This search looked for a crystal among 15 tellurium-doped crystals that contain iodine whose change in volume per atom was −1.288 % to within 0.100 %. Each candidate was calculated separately with PBEsol in VASP. For each candidate, distance to the site's neighbours was available from earlier calculations and is shown here.

```
candidate   crystal structure                                                               defect  mean distance to neighbours (Å)
Cs4IClF2                 P4/m                                           Te-doped, cell of 32 atoms                           3.7761
NaCa2TlI6                Amm2                                           Te-doped, cell of 30 atoms                           3.1820
Ta2Se8I                  I422                                           Te-doped, cell of 44 atoms                           2.9932
Cs2IBr                 P4/mmm                                           Te-doped, cell of 32 atoms                           3.8645
Hg2AsI                    R3m                                           Te-doped, cell of 28 atoms                           2.8471
Cd2As3I                  C2/c                                           Te-doped, cell of 36 atoms                           2.8505
Ba2AgIO6                Fm-3m                                           Te-doped, cell of 40 atoms                           1.9542
SrLi4Se2I2             P4/mmm                                           Te-doped, cell of 36 atoms                           3.2775
KNaI2                    R-3m                                           Te-doped, cell of 28 atoms                           3.3842
LiCu3I4                 P-43m                                           Te-doped, cell of 32 atoms                           2.5150
Cu4ICl3                   R3m    Te-doped, −1% biaxial strain in the (111) plane, cell of 32 atoms                           2.4427
RbKIBr                 P4/mmm                                           Te-doped, cell of 32 atoms                           3.4961
AgI                    I4/mmm  Te-doped, −0.8% biaxial strain in the (001) plane, cell of 32 atoms                           2.8564
CuI               zinc blende                                           Te-doped, cell of 32 atoms                           2.4747
NaI                 rock salt                                           Te-doped, cell of 32 atoms                           3.1971
```

Among tellurium-doped crystals that contain iodine, a larger distance to the site's neighbours had mostly gone with a larger change in volume per atom in earlier results, and the choice was guided by this.

Starting with Te-doped NaCa2TlI6, the result was −0.387 %.

To bring the value down toward the target, Te-doped Cd2As3I was taken next for its smaller distance to the site's neighbours of 2.8505 Å. The result was −1.329 %.

Its result lay close enough to the target of −1.288 %, so this was the crystal that was looked for.